Calculations with PBEsol in Quantum ESPRESSO 7.5 are used to find the share of N replaced by C at which Sc3In2N5 (C2/m) attains a maximum gap near the Fermi level of 1.18 eV, to within 0.02 eV. Calculations are available only at the settings 0, 6.67, 10 and 20 %.

The search begins at 20 %, where the result is 0.80 eV.

The value from the first run, made at the end of the available range, is too low. The search accordingly moves to the settings that remain on one side, beginning with 10 %, which gives 1.14 eV.

The value moved toward the target without reaching it, and the search continues further at 6.67 %, which gives 1.18 eV.

The target of 1.18 eV is thereby met within the tolerance, and the search ends after three runs.

The runs described above are listed below in the order in which they were performed.

| share replaced (%) | max. gap near the Fermi level (eV) |
|---|---|
| 20 | 0.80 |
| 10 | 1.14 |
| 6.67 | 1.18 |